The goal was to find, among 14 crystals of space group P-42m, a crystal with a minimum direct gap of 3.47 eV, give or take 0.10 eV. Candidates were calculated one by one with PBEsol in GPAW.

Earlier calculations had already given the volume per atom of each candidate, as listed below.

| candidate | volume per atom (Å³) |
|---|---|
| Zr2HfTiS8 | 19.4 |
| ZrHf3Se8 | 23.0 |
| TaNbCu6Te8 | 25.1 |
| Ga5CuTe8 | 29.3 |
| TaNbCu6Se8 | 22.0 |
| Si14GeSn | 21.0 |
| Zr2HfTiSe8 | 22.6 |
| ZrHf3S8 | 19.8 |
| Cd4TeSe2S | 28.5 |
| Al2GaInP4 | 21.6 |
| ZrHf3O8 | 10.9 |
| ZrHf2TiO8 | 10.7 |
| Al2GaInN4 | 12.0 |
| Li2HgI4 | 35.6 |

This rule held for crystals of space group P-42m in earlier results: those with a larger volume per atom mostly had a smaller minimum direct gap. It shaped the order of the search. The search began with Zr2HfTiSe8, which gave 0.25 eV. With the result too low, the next pick was ZrHf2TiO8, whose volume per atom was smaller at 10.7 Å³. It gave 3.42 eV. The match was close enough to 3.47 eV, and the search among the crystals ended with this one.